## A search of crystals of two elements for a given volume per atom

The volume per atom is to be calculated with RPBE in VASP, one crystal at a time, until one of 14 crystals of two elements is found with a value of 6.1 Å³, within 0.8 Å³. As a guide, the mean atomic mass of each candidate, already known, is listed in the following table.

| candidate | mean atomic mass (u) |
|---|---|
| InAs (wurtzite) | 94.9 |
| SnO2 (Pa-3) | 50.2 |
| TiAl (CsCl type) | 37.4 |
| MoSi2 (P6_222) | 50.7 |
| NbAs (I4_1md) | 83.9 |
| TiSi2 (Immm) | 34.7 |
| BN (wurtzite) | 12.4 |
| SrO (rock salt) | 51.8 |
| PbS (CsCl type) | 119.6 |
| SiC (wurtzite) | 20.0 |
| Ta2N (CdI2 type) | 125.3 |
| AlN (rock salt) | 20.5 |
| WC (WC type) | 97.9 |
| CaSe (rock salt) | 59.5 |

The choice of candidates is guided by a trend seen in earlier results for crystals of two elements: where the mean atomic mass is higher, the volume per atom is mostly larger as well.

1. We start with CaSe. Its volume per atom comes out as 27.6 Å³.
2. The value is too high. We move to a lower mean atomic mass and take BN (12.4 u), which gives 6.1 Å³.

This value satisfies the tolerance, and the search among the crystals stops with this one.